Using RPBE in Quantum ESPRESSO, we calculate the band gap of 11 crystals that contain phosphorus one by one until one reaches 1.57 eV within 0.07 eV. The crystal structures were relaxed beforehand with PBEsol.

The candidates and their known mean atomic masses are listed below.

| candidate | structure | mean atomic mass (u) |
|---|---|---|
| AlGaSbP | R3m | 62.36 |
| AlGa2P3 | I-4m2 | 43.23 |
| Ga2AsP | R3m | 61.34 |
| Ga4SbAs2P | Pmm2 | 72.68 |
| In10SbAs6P3 | P1 | 90.62 |
| AlInAsP | Cc | 61.92 |
| Al4SbAs2P | Pmm2 | 51.31 |
| Al2GaP3 | I-4m2 | 36.10 |
| LaFe4P12 | Im-3 | 43.18 |
| AlGa3P4 | P-4m2 | 45.01 |
| AlGa2AsP2 | Imm2 | 50.55 |

Earlier results show that for crystals that contain phosphorus the mean atomic mass and the band gap mostly move in opposite directions: a higher mean atomic mass, a smaller band gap. The choice follows this rule.

Run 1, In10SbAs6P3: 0.00 eV.

Below target. The next candidate, Ga2AsP, has a lower mean atomic mass of 61.34 u and gives 1.13 eV.

Linear estimate from the last two results: mean atomic mass about 49.94 u. Nearest remaining: AlGa2AsP2, with 50.55 u, giving 1.62 eV.

This crystal fits the target within tolerance, so the search stops here.